Which of the crystals of space group Imm2 has the wanted minimum direct gap

Question: which of 12 crystals of space group Imm2 has a minimum direct gap of 2.409 eV, within 0.100 eV? We calculate the minimum direct gap one candidate at a time, using r2SCAN in VASP 6.6.1.

The table below shows the formation energy for each candidate. These values come from earlier calculations.

```
candidate    formation energy (eV/atom)
Cd5Hg2Te6Se                       -0.48
NaLaZr2O6                         -3.51
Al2InSb2As                        -0.34
LaAl2BiO6                         -2.99
Cd3TeSeS                          -0.68
Zn5SeS4                           -0.95
B3PN2                             -0.60
Zn7SeS6                           -0.96
Al3SbAsP                          -0.49
Cd2HgSeS2                         -0.59
Na3PN2O6                          -1.26
ZnCd2Te2Se                        -0.61
```

The choice is guided by earlier results for crystals of space group Imm2. They show that a higher formation energy mostly comes with a smaller minimum direct gap.

The search begins with LaAl2BiO6, which gives 3.964 eV.

This is too high. So we pick a crystal with a higher formation energy: Na3PN2O6, at -1.26 eV/atom. It gives 2.773 eV.

A straight line through the last two results puts the target at a formation energy of about -0.73 eV/atom. Of the remaining candidates, Cd3TeSeS comes nearest (-0.68 eV/atom). It gives 0.948 eV.

Drawing a straight line through the last two results gives a formation energy of about -1.14 eV/atom. We pick Zn7SeS6, whose formation energy of -0.96 eV/atom is closest. It gives 2.390 eV.

This is the crystal the search was after. It took four runs to find it.